## Controlling the band gap of LiNbO2 (P6_3/mmc) with the pressure

The task is to find the pressure that gives LiNbO2 (P6_3/mmc) a band gap of 2.47 eV within 0.01 eV. Each run is an HSE06@PBE calculation in GPAW 26.7.0. The crystal structures were relaxed with PBEsol beforehand, and these calculations use those geometries. The set of possible settings is fixed: 0, 4, 8 and 16 GPa.

A first calculation at 0 GPa returns 2.44 eV. The first result, taken at the outermost setting, was under the target. The search can only move one way from there, so 8 GPa followed, giving 2.49 eV. A linear estimate from the last two points puts the target near 4.8 GPa. The closest setting that can be run is 4 GPa, and it gives 2.47 eV. That meets the target within the tolerance, and the search ends there.